A crystal with a chosen formation energy among crystals that contain zinc

Which of 12 crystals that contain zinc has a formation energy of −0.7850 eV/atom, within 0.0700 eV/atom? Runs with LDA in GPAW test one candidate at a time. Earlier calculations give the mean nearest-neighbour distance of each candidate. The table lists them.

<table>
<tr><th>candidate</th><th>structure</th><th>mean nearest-neighbour distance (Å)</th></tr>
<tr><td>Zn2SiSnO6</td><td>R3</td><td>1.85</td></tr>
<tr><td>ZnCd2Te2S</td><td>Imm2</td><td>2.56</td></tr>
<tr><td>ZnNiCu2</td><td>P4/mmm</td><td>2.47</td></tr>
<tr><td>MgZn2O3</td><td>Imm2</td><td>1.94</td></tr>
<tr><td>YZnAgP2</td><td>P3m1</td><td>2.51</td></tr>
<tr><td>ZnIn2Se2S2</td><td>Cmm2</td><td>2.38</td></tr>
<tr><td>MgZnTe2</td><td>P3m1</td><td>2.63</td></tr>
<tr><td>ZnSiP2</td><td>I-42d</td><td>2.26</td></tr>
<tr><td>ZnCdPF</td><td>P-6m2</td><td>2.32</td></tr>
<tr><td>BaVZnO4</td><td>I4mm</td><td>1.99</td></tr>
<tr><td>ZrZnIr2</td><td>Heusler</td><td>2.69</td></tr>
<tr><td>MgZnSe2</td><td>P-6m2</td><td>2.48</td></tr>
</table>

The choice uses a trend seen before in crystals that contain zinc. Crystals of this kind with a larger mean nearest-neighbour distance mostly have a higher formation energy.

ZnCd2Te2S is calculated first. The formation energy is −0.4553 eV/atom.

This is too high. The next choice is MgZnSe2, whose mean nearest-neighbour distance is smaller, at 2.48 Å. It gives −0.8129 eV/atom.

It meets the target of −0.7850 eV/atom within the tolerance. The search stops after two runs.